At which biaxial strain in the (001) plane does the minimum direct gap of AlAs (zinc blende) come to 3.06 eV, within 0.01 eV? We run LAK calculations in VASP 6.6.1 to find out. We restrict the search to -3, -2, -1 and 0 %, since the setup allows runs at these settings only.

We begin with a run at 0 %, which gives 2.87 eV.
Because the first run starts at the end of the available range and falls short of the target, the search continues only on the remaining side. Setting −2 % follows and yields 3.00 eV.
Drawing a straight line through the last two results, we expect the target at about −2.9 %. The closest setting we can use is −3 %, which gives 3.06 eV.
This lies within the tolerance, and the search closes after three runs.